We ask which of 13 crystals that contain oxygen has a density of 7.6 g/cm³, within 0.2 g/cm³, and calculate the density one candidate at a time with rev-vdW-DF2 in VASP. Each candidate comes with a known mean atomic mass, listed below.

```
candidate,structure,mean atomic mass (u)
TiO2,P4_2/mnm,27
ZnO,wurtzite,41
Ag2O,Pn-3m,77
CdO,rock salt,64
CoO,WC type,37
TiO,P4/mmm,32
FeH2O2,P-3m1,18
BiClO,P4/nmm,87
BaO2,I4/mmm,56
TiO2,I4_1/amd,27
RhO2,fluorite,45
SnO,P4/nmm,67
HgO,P6/mmm,108
```

The choice follows a trend in earlier results for crystals that contain oxygen: a higher mean atomic mass usually comes with a higher density. The first candidate is Ag2O, and its density comes out as 7.2 g/cm³. Too low. The next candidate, BiClO, has a higher mean atomic mass (87 u) and yields 7.7 g/cm³. This crystal meets 7.6 g/cm³, and the search concludes.